We search 12 crystals of space group P-6m2 for one whose density equals 12.8 g/cm³ within 0.3 g/cm³. Each candidate in turn gets a calculation with PBE in VASP 6.6.1.

The following table shows the mean atomic mass, known in advance for every candidate.

```
candidate  mean atomic mass (u)
La2Be3As4                  67.2
Cr6CoCu                    54.3
Li6SeC                     16.6
Co3Ir                      92.3
TaNb6C7                    58.7
Co3Cu                      60.1
Hf3MoN4                    85.9
Ni2CuPt                    94.0
Zr6GaSn                    92.0
GaTl6Sb                   177.2
TaVN2                      65.0
Ta2CN                      97.0
```

The choice follows a trend from earlier results for crystals of space group P-6m2: those with a higher mean atomic mass mostly have a higher density.

A first calculation for Li6SeC yields 2.1 g/cm³. The result lies below the target. We therefore turn to Ta2CN, whose mean atomic mass of 97.0 u is higher, and obtain 14.3 g/cm³. A linear estimate gives a mean atomic mass of about 87.1 u. Hf3MoN4 comes nearest among the remaining candidates, with 85.9 u, and its result is 12.7 g/cm³. The crystal thus fulfils the condition, and the search ends after three runs.